We want a crystal with a defect formation energy of -0.5 eV, give or take 0.1 eV, from a set of 9 point defects in crystals that contain gallium. Each candidate gets its own SevenNet-l3i5+D3(BJ) calculation in SevenNet.

From earlier calculations, we already know the maximum shift of a host atom of every candidate. The table lists them.

| candidate | crystal structure | defect | max. shift of a host atom (Å) |
|---|---|---|---|
| AlGa6As7 | R3m | As vacancy (site 6 of 7), cell of 41 atoms | 0.783 |
| GaInSbAs | R3m | Ga-on-Sb antisite, cell of 28 atoms | 0.191 |
| GaAs | zinc blende | Ga vacancy, cell of 31 atoms | 0.305 |
| Ga3InSe4 | P3m1 | Se vacancy (site 2 of 4), cell of 31 atoms | 0.311 |
| Ga2In4As3P3 | Cm | As-on-Ga antisite (next to 1 As and 3 P), cell of 24 atoms | 0.138 |
| Ga3SbAs2 | Imm2 | As-on-Sb antisite, cell of 30 atoms | 0.126 |
| AlGaB4N6 | Pm | F interstitial, cell of 25 atoms | 0.148 |
| AlGaS3 | C2/m | Ga-on-Al antisite, cell of 30 atoms | 0.206 |
| Zn3AlGaO6 | R3m | O vacancy (site 6 of 6), cell of 32 atoms | 0.558 |

The choice is guided by earlier results for point defects in crystals that contain gallium. There, crystals with a larger maximum shift of a host atom mostly had a higher defect formation energy.

We start with the As vacancy in AlGa6As7 and get 2.6 eV. Since the result is too high, we turn to the Se vacancy in Ga3InSe4, which has a smaller maximum shift of a host atom (0.311 Å). It gives 2.5 eV. That is above the target. A crystal with a smaller maximum shift of a host atom should help, so the As-on-Sb antisite in Ga3SbAs2 (0.126 Å) is next, giving -0.5 eV. That matches -0.5 eV within the tolerance, so this is our crystal.